Which of 13 crystals that contain phosphorus has a formation energy of -2.128 eV/atom, within 0.030 eV/atom? Calculations with MACE-MPA-0 in MACE 0.3.16, one candidate at a time, can find out. Previous calculations supply the volume per atom for all of the candidates, collected here.

| candidate | structure | volume per atom (Å³) |
|---|---|---|
| Mg2Ge2As3P | C2 | 24.696 |
| Mg3Pd3P4 | P-43m | 19.391 |
| TaNb4P5 | C2/m | 16.144 |
| MgRh6P4 | P-6m2 | 14.111 |
| Al2PN | Ima2 | 15.040 |
| Ca3Li3SbAsP | P-6 | 21.875 |
| Na4ZnAsP | R3m | 25.976 |
| MgCdSi2As2P2 | C2 | 22.837 |
| AlGaSbP3 | Imm2 | 23.306 |
| SrPCl | I4mm | 29.233 |
| Zn2P2O7 | C2/m | 11.219 |
| In3As2P | Imm2 | 28.528 |
| Al2InP3 | P3m1 | 22.547 |

Previous results offer a hint for crystals that contain phosphorus: where the volume per atom is larger, the formation energy is mostly higher too. First up is MgCdSi2As2P2, with a result of -0.272 eV/atom. Since the value is above the target, Zn2P2O7 follows, its volume per atom of 11.219 Å³ being smaller. It returns -2.134 eV/atom. This is the crystal the search was looking for, found after two runs.